Among 9 films with (100) faces that contain chlorine, which one reaches a surface energy of 0.150 J/m², within 0.020 J/m²? Candidates are calculated one by one with PBEsol in the unnamed code. Based on earlier calculations, the candidates have the following mean nearest-neighbour distance:

\begin{tabular}{lrrr}
\hline
candidate & crystal structure & film & mean nearest-neighbour distance (Å) \\
\hline
CsCuBrCl2(100) & Cmcm & 10.8 Å & 2.640 \\
Na3LiAgBr2Cl3(100) & Imm2 & 4.0 Å & 2.537 \\
SrCl2(100) & Pnnm & 6.6 Å & 2.792 \\
SrBiClO2(100) & Cmcm & 8.5 Å & 2.382 \\
SmClO(100) & P4/nmm & 3.9 Å & 2.403 \\
Sr2FeClO3(100) & P4/nmm & 7.7 Å & 2.206 \\
Cs3Rb3IBr2Cl3(100) & Cmm2 & 8.7 Å & 3.425 \\
PbClF(100) & P4/nmm & 8.1 Å & 2.517 \\
K2Na3Cl5(100) & I4/mmm & 6.3 Å & 2.828 \\
\hline
\end{tabular}

Earlier results for films with (100) faces that contain chlorine show that those with a larger mean nearest-neighbour distance mostly have a lower surface energy, which helps guide the choice. A first run on SmClO(100) yields 0.419 J/m². Too high. Moving to a larger mean nearest-neighbour distance, the next candidate is SrCl2(100) at 2.792 Å, giving 0.260 J/m². With the last result too high, K2Na3Cl5(100) follows (mean nearest-neighbour distance 2.828 Å, which is larger), and it gives 0.278 J/m². Against expectation, K2Na3Cl5(100) lands further from the target, which shows that mean nearest-neighbour distance isn't the only factor. Since the result is above the target, I picked Cs3Rb3IBr2Cl3(100), with a larger mean nearest-neighbour distance of 3.425 Å, and got 0.150 J/m². With that, the search is over, since this crystal meets the target within tolerance.